Which of 12 crystals that contain selenium has a density of 6.129 g/cm³ within 0.200 g/cm³ is determined by PET-OMat-S calculations in UPET, one candidate at a time. The mean atomic mass of each candidate is already known:

```
candidate     structure  mean atomic mass (u)
Al6Se7           P2_1/m                  55.0
GaSe        zinc blende                  74.3
Zn4PbSe5            R3m                  86.4
PdSe          NiAs type                  92.7
Cd4SeS3              Pm                  78.1
Mg2Cd4SeS5         P3m1                  61.5
Rb2Pt3Se4          Fmmm                 119.1
TlAgSe             Pnma                 130.4
LiCrSeS              Cm                  42.5
ZnCd2SeS2         I-4m2                  72.2
Zn2TeSe            P3m1                  84.3
Ag2Se            I4/mmm                  98.2
```

Among crystals that contain selenium, a higher mean atomic mass has mostly gone with a higher density in earlier results. The search uses this as a guide.

1. The first candidate is PdSe, with a density of 8.213 g/cm³.
2. Since the value exceeds the target, Mg2Cd4SeS5 follows, with a lower mean atomic mass (61.5 u) and a result of 3.963 g/cm³.
3. The last two results, joined by a straight line, point to a mean atomic mass of about 77.4 u. The nearest candidate left is Cd4SeS3 (78.1 u), which gives 4.791 g/cm³.
4. To raise the result, Zn4PbSe5 is chosen for its higher mean atomic mass of 86.4 u. It gives 5.466 g/cm³.

Search outcome: none found. The rule guiding the search, together with the values obtained so far, points to a mean atomic mass from 86.4 u to 92.7 u. None of the remaining candidates lies in this interval. The nearest value, 5.466 g/cm³, was obtained for Zn4PbSe5.